We want to find the pressure at which CaSbCN (R3m) has a density of 3.71 g/cm³, give or take 0.01 g/cm³. To do so, we run calculations with MACE-MPA-0 in MACE. It helps to keep in mind that the calculations cover just 0, 0.5, 1 and 1.5 GPa, and nothing beyond these settings.

At 0 GPa, the starting point, the result is 3.56 g/cm³.

It is known that pressure raises the density. Because the result obtained so far is too low, the next run uses 0.5 GPa, and it yields 3.61 g/cm³.

A straight line through the last two runs reaches the target at about 1.50 GPa. The nearest available setting is 1.5 GPa, which gives 3.70 g/cm³.

With this, the target of 3.71 g/cm³ is met within the tolerance, and no further runs are needed.

For reference, all the runs mentioned so far are collected here in the order they were made.

| pressure (GPa) | density (g/cm³) |
|---|---|
| 0 | 3.56 |
| 0.5 | 3.61 |
| 1.5 | 3.70 |